I searched for the biaxial strain in the (100) plane at which the band gap of Hg4PbS5 (Imm2) is 0.653 eV, give or take 0.005 eV, using PBE in Quantum ESPRESSO 7.5. Keep in mind that the calculations can only be done at -2, -1, 0, +1 and +2 %.

First I tried 0 % and got 0.670 eV.

Since the value was too high and a single run gives no direction, I tried +1 % next and got 0.688 eV.

Going by a straight line through the last two points, about -0.9 % should hit the target. The nearest setting, -1 %, gave 0.643 eV.

Neither of the adjacent settings -1 % and 0 % gets within the tolerance, although 0.653 eV lies between what they give. The best of them is -1 %, with 0.643 eV. By linear interpolation the target would be reached at about -0.6 %, which is not one of the available settings.

Below is a table of all the runs described above, in the order I made them.

| strain (%) | band gap (eV) |
|---|---|
| 0 | 0.670 |
| 1 | 0.688 |
| -1 | 0.643 |